### Finding the strain along [11-20] under uniaxial stress at which Ba2Zr2Ti3O12 (R-3) reaches a target volume per atom

Using PBEsol in VASP, we search for the strain along [11-20] under uniaxial stress at which the volume per atom of Ba2Zr2Ti3O12 (R-3) equals 12.791 Å³ to within 0.010 Å³. The calculations, however, can be carried out only at 0, +1.5, +3 and +4.5 %, so any answer has to come from among these settings.

Starting at 0 %, we obtain 12.566 Å³. We know that stretching a crystal usually gives it more volume. With the current value too low, this points us toward +3 %, and the run there gives 12.702 Å³.

By a linear estimate from the last two runs, the target should lie at about +5.0 %. The run at +4.5 %, the nearest setting available, gives 12.785 Å³. At +4.5 % we have 12.785 Å³, close enough to 12.791 Å³, and the search is complete after three runs.